## Search over biaxial strain in the (001) plane for a target mean nearest-neighbour distance in BaSrRu2O6 (Imm2)

The aim is to find the biaxial strain in the (001) plane for which BaSrRu2O6 (Imm2) has a mean nearest-neighbour distance of 2.1397 Å, with a tolerance of 0.0004 Å. Each run is a calculation with SevenNet-0 in SevenNet 0.13.0. Calculations are available only at the following settings: -0.5, 0, +0.5 and +1 %.

A first calculation at +1 % yields 2.1419 Å. Given that the value is too high and that stretching a crystal usually moves its atoms apart, the appropriate next setting is 0 %. It yields 2.1366 Å. Drawing a straight line through the last two results, we expect the target at about +0.58 %. The run at +0.5 %, the nearest setting we can use, gives 2.1400 Å. This meets the target within the tolerance. In total the search took three runs.

All runs mentioned above appear in the table below, listed in the order in which they were made.

| strain (%) | mean nearest-neighbour distance (Å) |
|---|---|
| 1 | 2.1419 |
| 0 | 2.1366 |
| 0.5 | 2.1400 |